This search targets a density of states near the Fermi level of 0.78 states/eV per atom (within 0.02 states/eV per atom) for W (bcc) by varying the thickness of a film with (001) faces. All runs use LDA in VASP. The settings available to me were 4.7, 7.9, 11 and 14.1 Å, and I have no results in between.

My first run, at 4.7 Å, gives 1.82 states/eV per atom.

My first result, obtained at one limit of the settings, exceeded the target. With only one direction left to explore, I ran 7.9 Å next and obtained 1.18 states/eV per atom.

The last step went in the right direction but not far enough, so I continue to 11 Å. This gives 0.79 states/eV per atom.

The result agrees with 0.78 states/eV per atom within the tolerance, which concluded the search. In total I made three runs.